**Finding the pressure that gives CsKICl (P4/mmm) a wanted lattice parameter a**

We want to find the pressure at which CsKICl (P4/mmm) attains a lattice parameter a of 5.0650 Å, to within 0.0100 Å. This is done with a series of calculations using PET-MAD-S 1.6+D3(BJ) in UPET. Runs can be made at 0, 0.5, 1 and 2 GPa, but not at values in between or beyond these.

At 0 GPa, the initial run gives a value of 5.1223 Å. The result up to this point is too high. It is known that pressure usually shortens the lattice parameters, so the setting has to be shifted accordingly, and with 1 GPa the calculation gives 5.0107 Å. The linear estimate based on the two most recent runs is about 0.51 GPa. Since 0.5 GPa is the nearest setting available, we calculate there and find 5.0611 Å. This meets the target of 5.0650 Å within the tolerance, and so the search is finished.